Among 12 crystals that contain molybdenum, one is sought whose formation energy equals -1.15 eV/atom, to within 0.04 eV/atom. Candidates are calculated one after another with PBEsol, using the unnamed code.

The table below lists the mean nearest-neighbour distance of every candidate, taken from earlier calculations.

\begin{tabular}{lrr}
\hline
candidate & structure & mean nearest-neighbour distance (Å) \\
\hline
TaMo2CN2 & P-6m2 & 2.18 \\
TiMoN2 & C2/m & 2.13 \\
Pd3Mo & I4/mmm & 2.71 \\
RhMo & R-3m & 2.72 \\
WMo2N3 & C2/m & 2.15 \\
TiTa4Mo5 & P4/mmm & 2.75 \\
TiMoGe & P3m1 & 2.60 \\
TaWMo2N4 & Amm2 & 2.17 \\
TiMo2 & I4/mmm & 2.68 \\
ZrTiMo2N4 & P3m1 & 2.14 \\
Li5MoAs2N & P4/mmm & 2.21 \\
HfTi2MoN4 & I-4m2 & 2.11 \\
\hline
\end{tabular}

Prior results for crystals that contain molybdenum suggest that the formation energy is mostly higher where the mean nearest-neighbour distance is larger, and the search makes use of this relation.

The first candidate is ZrTiMo2N4, and its formation energy comes out at -1.06 eV/atom.

Since the value exceeds the target, the search turns to a crystal with a smaller mean nearest-neighbour distance, namely HfTi2MoN4 (2.11 Å). The result is -1.49 eV/atom.

Since the value falls short of the target, the search turns to a crystal with a larger mean nearest-neighbour distance, namely TiMoN2 (2.13 Å). The result is -1.17 eV/atom.

The result matches the target of -1.15 eV/atom, so this crystal is the one sought, found after three runs.